I look for the strain along [010] under uniaxial stress that gives Pb2TeSeO6 (Pm) a volume per atom of 16.46 Å³, within 0.01 Å³. Method: PBEsol, run in CP2K. Runs are possible at -3, -2, -1 and 0 % only.

I start at 0 %. It gives 16.68 Å³. The value so far is too high. Since stretching a crystal usually gives it more volume, I moved to -1 %, which gave 16.60 Å³. Drawing a straight line through the last two results, I expect the target at about -2.8 %. At -3 %, the nearest setting, the result is 16.46 Å³. That is within the tolerance, so I stop here.